Volume per atom of SiGe (C2/c) as a function of pressure

The target is a volume per atom of 20.91 Å³ for SiGe (C2/c), within 0.02 Å³. To find the pressure that gives it, runs with Tersoff in LAMMPS were made. At present, runs can be set up at 0, 0.5, 1, 1.5 and 2 GPa only.

With the first setting, 0.5 GPa, the value is 21.15 Å³. It is known that pressure lowers the volume per atom. As the current value is too high, the next setting is 1 GPa, and it gives 21.04 Å³.

The last two runs, joined by a straight line, point to about 1.59 GPa. Taking the nearest setting, 1.5 GPa, gives 20.92 Å³. This meets the target: at 1.5 GPa, the value is 20.92 Å³, after three runs in total.